Search over share of Ni replaced by Pd for a target net spin moment per atom of FeNi3 (Cu3Au type)

This search looked for the share of Ni replaced by Pd that brought the net spin moment per atom of FeNi3 (Cu3Au type) to 1.15 μB, within 0.02 μB, using HSE06 calculations in the unnamed code. The crystal structures had been relaxed with PBEsol before these calculations. The calculations could be set up only at the following settings: 0, 16.7, 66.7, 83.3 and 100 %.

A first run was made at 66.7 %, giving 1.32 μB. Since the result was too high and a single run did not show the direction, 100 % was tried next. The value there was 1.14 μB. The result matched the target of 1.15 μB within the tolerance, and no further runs were made.